At which biaxial strain in the (001) plane does the density of TiVSi4 (F222) reach 4.241 g/cm³, within 0.020 g/cm³? Calculations with PBEsol in Quantum ESPRESSO answer this. The available settings are limited to -3, -1.5, 0, +1.5 and +3 %.

The first run, at 0 %, gives 4.468 g/cm³.

So far the value is too high. It is known that stretching a crystal usually lowers its density. This points to +1.5 % as the next setting. The result is 4.359 g/cm³.

By a straight line through the last two results, the target lies at about +3.1 %. The nearest setting available is +3 %. There the result is 4.255 g/cm³.

This lies within the tolerance. The search ends after three runs.